This search looks through 10 crystals that contain mercury for a longitudinal speed of sound of 3.173 km/s, within 0.020 km/s. I ran PET-OMat-S calculations in UPET for one candidate after another.

The mean nearest-neighbour distance of each candidate is known from earlier calculations and is listed below.

```
candidate	structure	mean nearest-neighbour distance (Å)
Hg7Te5Se2	R3m	2.809
ZnHg5Se5S	Pm	2.614
Hg4TeSe3	P-43m	2.746
CdHgSeS	Ima2	2.616
MgHg4Te2Se3	R3m	2.735
CdHgTeSe	P3m1	2.755
Mg2BeCd2HgSe6	Pm	2.501
ZnCd2HgSe4	Cm	2.590
Hg2SeS	P3m1	2.629
ZnHg3Se3S	R3m	2.521
```

To choose among the candidates, I rely on earlier results for crystals that contain mercury, which show that those with a larger mean nearest-neighbour distance mostly have a lower longitudinal speed of sound.

My first calculation was for MgHg4Te2Se3. It gave 2.874 km/s. Since the value falls short of the target, I took ZnCd2HgSe4, whose mean nearest-neighbour distance is smaller at 2.590 Å. The result was 3.416 km/s. From a straight line through the last two results, the target lies at a mean nearest-neighbour distance of about 2.655 Å. The run for Hg2SeS, the nearest remaining candidate at 2.629 Å, gave 2.956 km/s. The two latest results, joined by a straight line, point to a mean nearest-neighbour distance of roughly 2.611 Å. I chose ZnHg5Se5S, whose mean nearest-neighbour distance of 2.614 Å is closest, and got 2.995 km/s. After four runs, I am ending the search without a match. Based on the results so far and the rule guiding the search, the crystal I am looking for should have a mean nearest-neighbour distance between 2.590 Å and 2.614 Å, but none of the untried candidates falls in that range. The closest result was that of ZnHg5Se5S, with 2.995 km/s.